### Determination of the pressure that yields a prescribed density in AuBiH4 (Cmmm)

The aim is a density of 9.21 g/cm³ for AuBiH4 (Cmmm), with a tolerance of 0.05 g/cm³. The required pressure is located by a series of LDA calculations in VASP 6.6.1. The settings considered here are restricted to 0, 1.5, 3, 4.5 and 6 GPa.

A first calculation at 3 GPa gives 9.82 g/cm³.

It is known that pressure raises the density. With the current value too high, the calculation was therefore repeated at 1.5 GPa, which yielded 9.40 g/cm³.

The previous step fell short in the right direction. The next run is therefore made at 0 GPa, giving 9.18 g/cm³.

The result is therefore sufficiently close to the target of 9.21 g/cm³, and no further runs were needed.